The question is which of 10 crystals that contain boron has a refractive index of 2.98, within 0.06. I calculate the refractive index with PBE in Quantum ESPRESSO, one candidate at a time. I relaxed the crystal structures beforehand with PBEsol, a different method from the one behind these values.

The band gap of each candidate is known from earlier calculations and appears in the table below.

```
candidate    structure  band gap (eV)
BN            wurtzite          5.254
AlBPN       I2_12_12_1          0.642
AlBN2            P-4m2          3.075
BSb           wurtzite          0.835
AlBO3             R-3c          5.918
GaBO3             R-3c          4.253
Al3BN4           P-43m          3.369
BP         zinc blende          1.232
AlBN2           Pmc2_1          4.080
Al2GaBN4            Pm          3.721
```

Earlier results for crystals that contain boron show that those with a larger band gap mostly have a lower refractive index, and I use that to guide the choice.

AlBN2 (Pmc2_1) goes first, at 2.18.

The result falls short, so a crystal with a smaller band gap comes next. For BP (1.232 eV) I get 3.02.

BP comes out at 3.02, close enough to 2.98, after two runs.